## Crystals of space group Amm2 that contain germanium: a search on density

Which of 16 crystals of space group Amm2 that contain germanium gives a density of 8.97 g/cm³? We accept results within 0.40 g/cm³. Calculations use PET-MAD-S 1.6 in UPET, one candidate at a time.

Each candidate comes with a known mean atomic mass, shown here.

| candidate | mean atomic mass (u) |
|---|---|
| GePb4C3 | 117 |
| TaMoSi2Ge2 | 80 |
| TaWSi2Ge2 | 94 |
| ZrTiGe2 | 71 |
| Ti3CoPd2Ge3 | 70 |
| Pd2Pt4Ge3 | 135 |
| W2SiGe3 | 102 |
| PdPtGe | 125 |
| Si5Ge3 | 45 |
| W2Si3Ge | 87 |
| VMoSi3Ge | 51 |
| Y4Mg2GeSb3 | 84 |
| Ti2NiPd3Ge3 | 77 |
| Si8GeSn6C | 64 |
| Si3Ge5 | 56 |
| ZrMoSi3Ge | 57 |

We pick candidates using earlier results for crystals of space group Amm2 that contain germanium. In that group, mean atomic masses and densities mostly rise together.

The search begins with W2SiGe3, which gives 11.64 g/cm³. Too high. We move to a lower mean atomic mass and try TaMoSi2Ge2 (80 u). The result is 9.05 g/cm³. The result is close enough to the target. So this crystal is the one we wanted.